To determine the biaxial strain in the (11-20) plane that gives Al3Sb2As (P3m1) a strain normal to the plane of -1.04 % (within 0.20 %), I performed calculations with PET-MAD-S 1.6+D3(BJ) in UPET. Calculations are available only at the following settings: -3, -1.5, +1.5 and +3 %.

A first calculation at -1.5 % yields 0.99 %.

The value so far is too high. Since a crystal that is stretched in a plane usually gets thinner across it, I move to +1.5 %, which gives -0.99 %. With this result inside the tolerance, no further runs are needed. The search took two runs.